We sought the biaxial strain in the (0001) plane at which the strain normal to the plane of WC (P6_3mc) reaches -1.799 %, within 0.200 %. The strain normal to the plane was calculated with PBEsol in GPAW. Only -2, -1, +1 and +2 % are available as settings for the runs.

The run at -2 % gives 2.041 %. The current result is too high. Because a crystal that is stretched in a plane usually gets thinner across it, the search moved to +1 %, which gave -1.132 %.

From a straight line through the last two results, the target lies at about +1.6 %. At +2 %, the closest setting, the value is -2.347 %. No setting met the tolerance. The target of -1.799 % lies between the results for +1 % and +2 %, which are neighbouring settings, but neither result is close enough. The closest is +2 %, with -2.347 %. A straight line between the two results reaches the target at about +1.5 %.